Solution: choosing the pressure that gives VCo2Ge (Heusler) its wanted density

Using SevenNet-0 in SevenNet 0.13.0, runs at several settings of pressure are made until the density of VCo2Ge (Heusler) lies within 0.020 g/cm³ of 8.751 g/cm³. Results can be obtained for 0, 4, 8 and 12 GPa, and for no other settings.

To begin, 8 GPa is tried, giving 8.600 g/cm³. So far the result is too low, and pressure raises the density. This points to 12 GPa as the next setting. It gives 8.738 g/cm³. This is within the tolerance, so the search ends here.